Here is how I looked for the pressure that brings the volume per atom of ZrSiO4 (P2/c) to 11.11 Å³, within 0.02 Å³. All runs used PBE in the unnamed code. Runs are possible at 0, 1.5, 3 and 6 GPa and at no setting in between.

I started at 3 GPa, which gave 11.30 Å³.
With the current value too high, and given that pressure lowers the volume per atom, the sensible next step was 6 GPa. It produced 11.11 Å³.
The target is met at 6 GPa, with 11.11 Å³, and the search took two runs.